**Candidates among crystals that contain zinc for a required band gap**

The question is which of 13 crystals that contain zinc has a band gap of 0.5 eV, within 0.1 eV. Candidates were calculated one after another with LDA using GPAW 26.7.0. The structures used had been relaxed beforehand with PBEsol.

The following table gives the known mean atomic mass of every candidate.

```
candidate    structure  mean atomic mass (u)
CaZn2SeS2         Imm2                 52.32
CaZn2BiP          Pmmm                 82.16
ZnAg         CsCl type                 86.62
ZnSe         NiAs type                 72.18
Mg3Zn2GeO6          P1                 31.02
ZnBeTeSe           R3m                 70.24
Mg2Zn2CdTe5         Pm                 92.98
Zn3Te2S          I-4m2                 80.57
TiZnO3             R3c                 32.25
Rb3KZnP2           R3m                 60.40
Zn2Cd3TeS4       I-4m2                 72.38
ZnPbTe2         I4/mcm                131.94
ZnHgSeS            R3m                 94.25
```

In the search, use was made of the tendency, seen in earlier results for crystals that contain zinc, of a higher mean atomic mass to go mostly with a smaller band gap.

A value of 0.2 eV was obtained for the first candidate, Zn2Cd3TeS4. This result is too low, so a candidate with a lower mean atomic mass was taken next: Rb3KZnP2, with a mean atomic mass of 60.40 u. It gave 0.5 eV. This crystal was therefore identified as the one sought, after two runs.